Here we look for a strain along [001] under uniaxial stress that brings the uniaxial stress of Nb2V2CN3 (Imm2) to -17.3 GPa. The tolerance is 2.0 GPa. The runs use PET-MAD-S 1.6 in UPET 0.3.1. Pick from -3, -1.5, +1.5 and +3 %. Those are the only settings we can run.

The first try is at -1.5 %, and it gives -8.1 GPa.

The last value was too high. Since more stretching needs more tensile stress, the right move is toward -3 %. The result there is -16.2 GPa.

This is close enough to the target of -17.3 GPa, and we stop after two runs.